At which share of W replaced by Mn does the lattice parameter c of ReW (Cmmm) reach 4.4406 Å, within 0.0005 Å? Calculations with PET-OMat-S in UPET answer this. Calculations are available only at the following settings: 0, 6.25, 12.5 and 25 %.

We start at 0 % and obtain 4.4478 Å. Starting at an extreme setting gave a value above the target. The remaining candidates therefore all lie on one side, and 6.25 % is tried next. The result is 4.4405 Å. The search is complete, since the result now meets the target of 4.4406 Å within the tolerance. It used two runs. The runs, interpolated, give about 6.16 % as the setting for exactly 4.4406 Å.